**The biaxial strain in the (0001) plane at which AuSbTe2 (R3m) reaches a given volume per atom**

The question here is what biaxial strain in the (0001) plane brings the volume per atom of AuSbTe2 (R3m) to 27.652 Å³, within 0.010 Å³. Runs with PBE in GPAW 26.7.0 are used to find it. Calculations exist at -1.5, -1, -0.5 and 0 %. Settings in between were not run.

At 0 %, the first calculation gives 27.798 Å³. We know that stretching a crystal usually gives it more volume. With the value so far too high, the next run is placed at -0.5 %. It gives 27.732 Å³. A linear estimate from the last two runs gives about -1.11 %. The next run is therefore at -1 %, the nearest available setting, and the result is 27.651 Å³. This is within the tolerance, and the search ends after three runs.